# Screening of crystals of space group I-4 by maximum zone-centre phonon frequency without LO shift

Calculations with PBEsol in the unnamed code were performed for one candidate at a time, in order to identify among 11 crystals of space group I-4 one whose maximum zone-centre phonon frequency without LO shift is 525.1 cm⁻¹, within 20.0 cm⁻¹.

The bulk modulus of each candidate, as known from earlier calculations, is listed in the following table.

```json
[
  {"candidate": "NaCdAgSiS4", "bulk modulus (GPa)": 52.93},
  {"candidate": "ZnBeGe2N4", "bulk modulus (GPa)": 190.47},
  {"candidate": "Li2InBS4", "bulk modulus (GPa)": 51.45},
  {"candidate": "NaGa2AgTe4", "bulk modulus (GPa)": 36.46},
  {"candidate": "CuAg2PS4", "bulk modulus (GPa)": 75.85},
  {"candidate": "Zn4SiGeO8", "bulk modulus (GPa)": 130.30},
  {"candidate": "Al4GaAs5", "bulk modulus (GPa)": 71.69},
  {"candidate": "MgZn4O5", "bulk modulus (GPa)": 139.22},
  {"candidate": "Li2GaInS4", "bulk modulus (GPa)": 42.94},
  {"candidate": "Mg4BeSe5", "bulk modulus (GPa)": 52.68},
  {"candidate": "Be2SiSnP4", "bulk modulus (GPa)": 86.99}
]
```

The selection was guided by earlier results for crystals of space group I-4, in which a higher bulk modulus is mostly accompanied by a higher maximum zone-centre phonon frequency without LO shift.

A value of 204.4 cm⁻¹ was obtained for the first candidate, NaGa2AgTe4. A crystal with a higher bulk modulus was needed after this low value, and MgZn4O5, at 139.22 GPa, was calculated, giving 538.9 cm⁻¹. This crystal is thus the one that was looked for, and no further candidates were calculated.